This section determines the strain along [001] under uniaxial stress at which the density of Ge3SnO8 (P2) equals 6.540 g/cm³ to within 0.005 g/cm³, using PBEsol calculations in VASP 6.6.1. Only the settings -2, -1, 0, +1 and +2 % are accessible to the calculations.

The initial run is made at -1 % and yields 6.519 g/cm³.
The current value is too low. It is known that stretching a crystal usually lowers its density. The search therefore moves to -2 %, which yields 6.543 g/cm³.
The result is within the tolerance, so the search is complete after two runs.
Interpolation between the runs places the setting for exactly 6.540 g/cm³ at about -1.87 %.